To find the strain along [001] under uniaxial stress that brings the minimum direct gap of AlF3 (ReO3 type) to 13.076 eV (within 0.050 eV), I ran a series of G0W0@LDA calculations with ABINIT 10.8.3. Before these calculations, the structures had been relaxed with a different method, PBEsol. Only the following settings are available for the runs: -1.5, 0, +1.5 and +3 %.

The first run, at 0 %, gives 13.373 eV. Too high, but a single run doesn't show the trend. A second run at -1.5 % gives 13.461 eV. Since the value got further from the target, the next run goes the opposite way, to +1.5 %. It gives 13.209 eV. A straight line through the last two runs reaches the target at about +3.1 %. The nearest available setting is +3 %, which gives 12.962 eV. This is a case where the available settings are simply too coarse. The results for the neighbours +1.5 % and +3 % bracket 13.076 eV, but neither is within tolerance. The nearest is +3 %, at 12.962 eV. A straight-line interpolation between the two suggests about +2.3 %.